For HfSe2 (CdI2 type), the biaxial strain in the (0001) plane is adjusted until the density comes to 7.498 g/cm³, within 0.040 g/cm³. The density is calculated with PBE+D3(BJ) in GPAW 26.7.0. Runs are available only at -3, -1.5, 0, +1.5 and +3 %.

The search starts at -3 %. The result is 8.094 g/cm³.
The last result was too high. The next setting was chosen on the side indicated by a known effect. That effect is that stretching a crystal usually lowers its density. With 0 %, the value is 7.702 g/cm³.
The last two runs, joined by a straight line, point to about +1.6 %. The next run is at +1.5 %, the nearest setting. It gives 7.521 g/cm³.
This value lies close enough to the target of 7.498 g/cm³. The search is complete.